The question is which pressure gives Cr2Al (I4/mmm) a lattice parameter a of 2.9314 Å, within 0.0030 Å. It was answered by calculations with PET-OMat-S in UPET 0.3.1. Calculations are available only at the following settings: 0, 2, 4 and 6 GPa.

At 6 GPa, the starting point, the result is 2.9188 Å.

The value so far is too low. Since pressure usually shortens the lattice parameters, the next setting to try is 2 GPa, which gives 2.9429 Å.

A straight-line estimate through the last two runs lands at about 3.9 GPa. Since 4 GPa is the nearest available setting, that was run next, giving 2.9297 Å.

That meets the target within the tolerance, which ends the search after three runs.